**Target band gap among crystals with the zinc-blende structure**

Among 8 crystals with the zinc-blende structure, we search for one with a band gap of 3.6 eV, within 0.1 eV. Candidates are calculated one at a time with BLYP in SIESTA 5.4.2. The table lists the volume per atom of the candidates, taken from earlier calculations.

```
candidate	volume per atom (Å³)
NiSi	17.9
InN	17.1
CdSe	30.7
ZnO	12.8
CdTe	37.7
GaN	12.3
AlN	11.0
ScN	15.1
```

The choice is guided by earlier results for crystals with the zinc-blende structure: where the volume per atom is larger, the band gap is mostly smaller.

1. The first candidate is ZnO, with a band gap of 0.9 eV.
2. Since the value falls short of the target, AlN follows, with a smaller volume per atom (11.0 Å³) and a result of 3.6 eV.

This lies within tolerance, so this crystal is the one sought.